Finding the share of V replaced by Cr that gives V (bcc) a target mean nearest-neighbour distance

The aim of this search is to find the share of V replaced by Cr at which the mean nearest-neighbour distance of V (bcc) reaches 2.527 Å, within 0.005 Å. Each run is a MACE-MPA-0 calculation in MACE 0.3.16. Only the settings 0, 25, 50, 75 and 100 % can be computed.

At 0 %, the first calculation gives 2.580 Å. The first run used the setting at one end of the available range, and its result was too high. Only settings on one side of it remain, so the next run uses 25 %, which gives 2.553 Å. A linear estimate from the last two results places the target near 49 %. The next run is therefore at 50 %, the closest setting available, and it gives 2.530 Å. This value matches 2.527 Å within the tolerance, which ends the search.

The table below lists every run described above, in the order in which it was made.

| share replaced (%) | mean nearest-neighbour distance (Å) |
|---|---|
| 0 | 2.580 |
| 25 | 2.553 |
| 50 | 2.530 |